## Tuning the strain normal to the plane of TaMoN2 (P-3m1) by biaxial strain in the (10-10) plane

We search for the biaxial strain in the (10-10) plane that brings the strain normal to the plane of TaMoN2 (P-3m1) to 0.619 % ± 0.100 %, using PBEsol in VASP. The accessible settings are limited to -1.6, -0.8, +0.8 and +1.6 %.

At +0.8 %, the first calculation yields -0.580 %. The value so far is too low. Since a crystal that is stretched in a plane usually gets thinner across it, the next run uses -1.6 %, which gives 1.322 %. By a linear estimate, the target lies at about -0.71 %. The next run uses -0.8 %, the nearest available, and gives 0.623 %. The tolerance is met, and the search concludes.